This section follows a search among 8 crystals of four elements for a density of states near the Fermi level of 0.195 states/eV per atom, within 0.010 states/eV per atom, in which the candidates are calculated one at a time with PBE+D3 in VASP. The geometries on which these values rest were obtained earlier by relaxation with PBE+D3(BJ).

For guidance we have the mean atomic mass of each candidate, which is known in advance and given in the following table.

| candidate | mean atomic mass (u) |
|---|---|
| CdAu2GeO4 (P-3m1) | 80.37 |
| Cu2SiPbO4 (Pmmm) | 53.30 |
| K2SiPbO4 (Pmmm) | 47.18 |
| Ga2Hg2TeSe3 (P3m1) | 113.14 |
| Na2SiPbO4 (Pmmm) | 43.16 |
| GaAgSeS (P3m1) | 72.16 |
| NaGaSeS (P3m1) | 50.94 |
| Li2SiPbO4 (Pmmm) | 39.15 |

In earlier results for crystals of four elements, the mean atomic mass and the density of states near the Fermi level have mostly risen together, so that a higher mean atomic mass points to a higher density of states near the Fermi level. This serves as a guide for the search.

The first candidate is Cu2SiPbO4, whose density of states near the Fermi level comes out as 0.214 states/eV per atom. To bring the result down, a crystal with a lower mean atomic mass is chosen, namely NaGaSeS at 50.94 u, and it yields 0.586 states/eV per atom. Contrary to the rule of thumb, NaGaSeS takes the result further from the target, which shows that the mean atomic mass is not the only factor at work. We continue the search all the same. As the last result is too high, we move to Li2SiPbO4, whose mean atomic mass is lower at 39.15 u, and obtain 0.077 states/eV per atom. A linear estimate through the last two points gives a mean atomic mass of about 41.88 u for the target. The remaining candidate closest to this is Na2SiPbO4, with 43.16 u, and the calculation gives 0.197 states/eV per atom. This meets the target 0.195 states/eV per atom within the tolerance, and the search among the crystals concludes after four runs.